**Searching among crystals of space group P-3m1 for a prescribed minimum direct gap**

We search 10 crystals of space group P-3m1 for one with a minimum direct gap of 1.225 eV to within 0.100 eV, computing each candidate in turn with PBEsol in GPAW 26.7.0. Before the calculations, each crystal structure was relaxed with PBE.

The mean atomic mass of each candidate is already known and listed below.

| candidate | mean atomic mass (u) |
|---|---|
| LaScAl2O6 | 33.4 |
| TiSiO4 | 23.3 |
| Pb3Te2S | 151.5 |
| CdPb2Te2Se | 143.5 |
| BaMg2As2 | 67.2 |
| Si2Ge | 42.9 |
| LaLuAl2O6 | 46.4 |
| Rb4AuIrC4 | 77.9 |
| K5LiF6 | 26.4 |
| AlInCu2S4 | 49.6 |

The choice of the next candidate follows a trend seen in earlier results for crystals of space group P-3m1: a higher mean atomic mass mostly accompanies a smaller minimum direct gap.

For Rb4AuIrC4, the first candidate, the minimum direct gap comes out as 0.550 eV. This is too low, so a crystal with a lower mean atomic mass follows: BaMg2As2, with 67.2 u. It gives 1.254 eV. BaMg2As2 meets the target with 1.254 eV, after two runs.